### Finding a target lattice thermal conductivity at 300 K among crystals of space group R3m that contain phosphorus

The target is a lattice thermal conductivity at 300 K of 21.26 W/(m K), with a tolerance of 1.00 W/(m K), among 12 crystals of space group R3m that contain phosphorus. Each candidate is calculated separately with r2SCAN in the unnamed plane-wave code.

The table below gives the known mean atomic mass of each candidate.

| candidate | mean atomic mass (u) |
|---|---|
| Ga2In5P7 | 66.5 |
| Al7Sb2As2P3 | 48.2 |
| In5As3P2 | 86.1 |
| Al2Ga3P5 | 41.8 |
| AlGa4P5 | 46.1 |
| AlIn3As2P2 | 72.9 |
| In5SbAs3P | 95.2 |
| Ga7Sb2As4P | 75.9 |
| In4SbAs2P | 95.2 |
| Al4SbAs2P | 51.3 |
| AlIn4P5 | 64.1 |
| Ga7As6P | 69.2 |

Among crystals of space group R3m that contain phosphorus, a higher mean atomic mass has mostly gone with a lower lattice thermal conductivity at 300 K in earlier results, so the next candidate is chosen accordingly.

For Al2Ga3P5, the first candidate, the result is 48.59 W/(m K). That is too high, so the next pick has a higher mean atomic mass: Ga7Sb2As4P, with 75.9 u. It gives 20.91 W/(m K). That matches the target within the tolerance, so the search stops with this crystal.